### Finding the right minimum direct gap among crystals of three elements

To find which of 13 crystals of three elements has a minimum direct gap of 2.95 eV within 0.20 eV, we run G0W0@PBE calculations in VASP, one candidate at a time. We used crystal structures relaxed earlier with PBEsol. The candidates and their known mean atomic mass are as follows.

```
candidate              mean atomic mass (u)
Ga3InP4 (R3m)                          56.0
Al4AsP3 (P3m1)                         34.5
Si3SnC4 (P3m1)                         31.4
Li2ZrF6 (P-31m)                        24.3
ScGaSb2 (P3m1)                         89.5
ScAlN2 (C2/m)                          25.0
ScBO3 (R-3c)                           20.8
SiGeO4 (P2_1)                          27.5
ZrPtSn (half-Heusler)                 135.0
Ga3AsN4 (P3m1)                         42.5
Mg2ZnO3 (Pmmm)                         27.0
NbAlO4 (P-4m2)                         30.6
Na3PSe4 (I-43m)                        52.0
```

For crystals of three elements, a higher mean atomic mass has mostly gone along with a smaller minimum direct gap in earlier results. That trend guides which candidate to try.

1. First up is Ga3AsN4, which gives 0.98 eV.
2. Since the result is below the target, the next candidate should have a lower mean atomic mass. We pick ScBO3 (20.8 u), which gives 7.05 eV.
3. From a linear estimate based on the last two results, the target lies at a mean atomic mass of about 35.5 u. Among those left, Al4AsP3 is nearest (34.5 u) and gives 2.87 eV.

This is the crystal we were looking for, so the search stops here.